Among 8 crystals that contain arsenic, which has a longitudinal speed of sound of 3.97 km/s? We accept a deviation of 0.10 km/s. The longitudinal speed of sound comes from MACE-MPA-0 calculations in MACE, one candidate at a time.

The table below shows the mean nearest-neighbour distance of each candidate, as found in earlier calculations.

```json
[
  {"candidate": "B6As2PN3 (P31m)", "mean nearest-neighbour distance (Å)": 1.71},
  {"candidate": "Li3InMo2As2O14 (P-1)", "mean nearest-neighbour distance (Å)": 1.82},
  {"candidate": "Cr6SiAs (Pm-3)", "mean nearest-neighbour distance (Å)": 2.28},
  {"candidate": "Eu3Zn6As5P (P31m)", "mean nearest-neighbour distance (Å)": 2.62},
  {"candidate": "Y4BiAsO4 (C2/m)", "mean nearest-neighbour distance (Å)": 2.46},
  {"candidate": "CuGeAsSe (R3m)", "mean nearest-neighbour distance (Å)": 2.40},
  {"candidate": "GaB6As (C2)", "mean nearest-neighbour distance (Å)": 1.82},
  {"candidate": "AlGa2As2N (Pm)", "mean nearest-neighbour distance (Å)": 2.20}
]
```

Earlier results on crystals that contain arsenic show mean nearest-neighbour distance and longitudinal speed of sound moving in opposite directions in most cases. So a larger mean nearest-neighbour distance points to a lower longitudinal speed of sound.

Starting with GaB6As, we obtain 6.26 km/s. This lies above the target. We move to a larger mean nearest-neighbour distance and pick Cr6SiAs (2.28 Å). It gives 7.19 km/s. The rule of thumb failed for Cr6SiAs. Its result is further from the target, so mean nearest-neighbour distance is not the whole story. The search continues. Since the value is too high, the next candidate has a larger mean nearest-neighbour distance. That is Eu3Zn6As5P, with 2.62 Å. Its result is 4.01 km/s. The target was 3.97 km/s, and this crystal meets it. We stop after three runs.